This entry finds the thickness of a film with (001) faces at which the mean nearest-neighbour distance of W2MoSi6 (Immm) reaches 2.581 Å, within 0.003 Å. Calculations with SevenNet-0 in SevenNet supply each value. Runs are possible at 4.8, 9.7, 14.5 and 19.4 Å only.

A first run at 4.8 Å returns 2.497 Å. The first result, from a setting at the end of the range, lies below the target. The remaining settings all lie on one side, and the search picks 14.5 Å from them. This run returns 2.581 Å. This meets the target of 2.581 Å within the tolerance, so no further run follows.